Question: which pressure brings the band gap of NaLiBrCl (R3m) to 4.18 eV, within 0.01 eV? Method: LDA in Elk 10.4.9. All calculations start from structures that had been relaxed with PBE. Calculations can be run at 0, 0.5, 1 and 1.5 GPa and at no other settings.

Starting at 0 GPa gives a value of 4.14 eV. An extreme setting was tried first. The value it gave was too low. Only one direction is left open. With 0.5 GPa, the value is 4.20 eV. Between 0 GPa and 0.5 GPa there is no further setting. The target of 4.18 eV lies between their two results. Each misses it by more than the tolerance. The closer is 0.5 GPa, giving 4.20 eV. A linear estimate places the target near 0.33 GPa.